Finding the pressure that gives Al3B3As2N4 (P3m1) a chosen mean nearest-neighbour distance

We look for the pressure that brings the mean nearest-neighbour distance of Al3B3As2N4 (P3m1) to 1.837 Å, within 0.001 Å, using r2SCAN+D3(BJ) calculations in VASP 6.6.1. Only the settings 0, 1.5, 3 and 4.5 GPa are available for runs.

First run: 0 GPa, giving 1.842 Å.

So far the value is too high, and pressure usually brings the atoms closer together. Hence the next run uses 1.5 GPa. Result: 1.837 Å.

That is within the tolerance. The search stops here, after two runs.